The question here is what pressure brings the lattice parameter a of AlTlAs2 (P4/mmm) to 3.4344 Å, within 0.0040 Å. Runs with PBE+D3(BJ) in VASP 6.6.1 are used to find it. The data set contains runs for 0, 1.5, 3 and 4.5 GPa, and for no other settings.

At 0 GPa, the first calculation gives 3.5180 Å. We know that pressure usually shortens the lattice parameters. With the value so far too high, the next run is placed at 1.5 GPa. It gives 3.4847 Å. Since the last step did not go far enough, 3 GPa is tried next, and it gives 3.4581 Å. A straight line through the last two runs reaches the target at about 4.3 GPa. The nearest available setting is 4.5 GPa, which gives 3.4371 Å. This meets the target of 3.4344 Å within the tolerance. The search took four runs in total.